Calculations with SevenNet-0, run in SevenNet, are used to locate the biaxial strain in the (111) plane at which the mean nearest-neighbour distance of BaSrRu2O6 (Fm-3m) comes to 2.162 Å, with a tolerance of 0.001 Å. Calculations are available at -1.5, -1, -0.5 and 0 % and at no other settings.

Starting at 0 % gives a value of 2.179 Å. The value so far is too high. Since stretching a crystal usually moves its atoms apart, the next setting is −1 %, which gives 2.168 Å. Fitting a straight line to the last two runs gives an estimate of about −1.55 % for the target. With −1.5 % as the nearest available setting, the result is 2.162 Å. That is close enough to the target of 2.162 Å, so no further run is needed.